The search is for a crystal among 11 films with (010) faces whose ionisation energy is 7.44 eV, within 0.10 eV. Candidates are calculated one at a time with r2SCAN in the unnamed plane-wave code. Previous calculations provide the mean nearest-neighbour distance for all candidates.

```
candidate,crystal structure,film,mean nearest-neighbour distance (Å)
Al2In2PN3(010),Cm,5.3 Å,1.9625
SiGeO4(010),Cmmm,12.3 Å,1.7878
AlGaInP3(010),Imm2,7.9 Å,2.3741
Ga10Hg5Se6S4(010),–,"9 Å, S at the surface",2.5133
TlAgSe(010),Pnma,9.2 Å,2.7525
OsP2(010),Pnnm,8.8 Å,2.2483
Na2LiRh3O6(010),C2/m,9.4 Å,2.0548
MgHgS2(010),Cm,4.1 Å,2.3988
ZrGeO4(010),Cmmm,16.9 Å,1.9287
Cd2Hg3Te3Se2(010),Cm,6.9 Å,2.6822
Ag2SnTe2Se(010),Cmc2_1,13.4 Å,2.6749
```

Earlier results for films with (010) faces show that those with a larger mean nearest-neighbour distance mostly have a lower ionisation energy. This relation guides the choice among the candidates.

For Na2LiRh3O6(010), the first candidate, the calculated ionisation energy is 3.63 eV. To raise the value, a crystal with a smaller mean nearest-neighbour distance is needed. SiGeO4(010), with 1.7878 Å, gives 8.13 eV. By a linear estimate, a mean nearest-neighbour distance of about 1.8287 Å should meet the target. Among the remaining crystals, ZrGeO4(010) lies nearest with 1.9287 Å. Its result is 7.44 eV. This crystal is therefore the one sought, and the search ends.